Target: a longitudinal speed of sound of 9.88 km/s, within 0.10 km/s. The candidates are 12 crystals of space group C2 that contain nitrogen. We run PET-MAD-S 1.6 calculations in UPET, one crystal after another. The table below gives the known mean atomic mass of each candidate.

```
candidate      mean atomic mass (u)
Sc2B3N5                          19
HfSi3Pb2N8                       56
Ga3In2As3N2                      69
ScAlGa2In4N8                     49
HfTiN2                           64
Nb2WCN2                          68
TaNb2CN2                         68
Hf3Ge3N8                         62
Mg3ZnSi2Sn2N8                    34
SiGe3Sn2N8                       43
Nb4AsN3                          61
Ge3Sn3N8                         49
```

Among crystals of space group C2 that contain nitrogen, a higher mean atomic mass mostly goes with a lower longitudinal speed of sound. This comes from earlier results. It helps us pick the next candidate.

First up is Nb2WCN2, with a longitudinal speed of sound of 7.12 km/s. Below target. The next choice is Mg3ZnSi2Sn2N8, with a lower mean atomic mass of 34 u. Its result is 7.62 km/s. Too low. We move to a lower mean atomic mass and try Sc2B3N5 (19 u). The result is 9.89 km/s. The result is close enough to the target. So this crystal is the one we wanted.